## Finding the pressure that gives Mg3CO (Cmme) a chosen mean nearest-neighbour distance

Suppose we want the mean nearest-neighbour distance of Mg3CO (Cmme) to be 2.1519 Å, within 0.0030 Å. At which pressure does this happen? We find out through calculations with LDA, run in SIESTA 5.4.2. Only 0, 4, 8 and 16 GPa are available as settings for the runs, and any answer must be chosen from among them.

At 0 GPa, the starting point of the search, the result is 2.1702 Å. Because the current value is too high, we need to push it the other way. Here a basic physical fact helps: pressure usually brings the atoms closer together. Following it, we choose 8 GPa and obtain 2.1332 Å. A linear estimate from the last two runs points to roughly 4.0 GPa. The nearest setting we can use is 4 GPa, which gives 2.1508 Å. This is close enough to 2.1519 Å to count as a match, so no further runs are needed. In total we made three runs.